# Control of volume per atom in SiC (zinc blende) by biaxial strain in the (110) plane

For SiC (zinc blende), the biaxial strain in the (110) plane is sought at which the volume per atom equals 10.502 Å³ to within 0.020 Å³. Each run uses PBE in VASP 6.6.1. The available settings are limited to 0, +0.75, +1.5 and +2.25 %.

At +1.5 %, the first run yields 10.774 Å³. The value so far is too high. Since stretching a crystal usually gives it more volume, the next setting is +0.75 %, which gives 10.635 Å³. The last two runs, joined by a straight line, point to about +0.03 %. At 0 %, the nearest available setting, the result is 10.499 Å³. The target value 10.502 Å³ is reached within the tolerance, which ends the search.